## The Young's modulus of ZrHfCo4Si4 (Cmmm) as a function of share of Si replaced by Ge

Our task is to find the share of Si replaced by Ge that brings the Young's modulus of ZrHfCo4Si4 (Cmmm) to 232 GPa, within 3 GPa. Each trial is a calculation with MACE-MPA-0, run in MACE. Runs can only be made at 25, 50, 75 and 100 %.

The first run, at 75 %, gives 193 GPa. Too low. Since one run gives no direction, the next run is at 25 %, and it yields 234 GPa. This is within the tolerance of the target, so the search ends after two runs.